Among 13 crystals of space group R3m that contain oxygen, one with an effective electron mass of 0.278 mₑ within 0.030 mₑ is sought. Candidates are calculated one after the other with PBEsol using Quantum ESPRESSO.

The following table lists the band gap of the candidates, taken from earlier calculations.

| candidate | band gap (eV) |
|---|---|
| HfTiPb2O6 | 2.57 |
| Mg3ZnSiSnO8 | 2.27 |
| Zn3AlGaO6 | 1.31 |
| ZrHfPb2O6 | 2.98 |
| BaCO3 | 4.52 |
| MgTiO3 | 2.26 |
| LiCNO | 4.69 |
| MgZn4O5 | 0.92 |
| KCNO | 4.44 |
| CsRbBr2O6 | 3.79 |
| NaCNO | 4.40 |
| MgZn2Ga2O6 | 1.23 |
| ScGaO3 | 2.13 |

The choice of candidates draws on earlier results for crystals of space group R3m that contain oxygen, which indicate that a larger band gap mostly goes together with a larger effective electron mass.

The search begins with CsRbBr2O6, for which the calculation gives 0.824 mₑ. To lower the result, a candidate with a smaller band gap is selected, namely Zn3AlGaO6 (1.31 eV). It yields 0.226 mₑ. Since the result falls short of the target, the next candidate is chosen with a larger band gap. This is ScGaO3, with a band gap of 2.13 eV, and its calculation yields 0.282 mₑ. The result matches the target of 0.278 mₑ within the tolerance, so this crystal is identified as the one sought.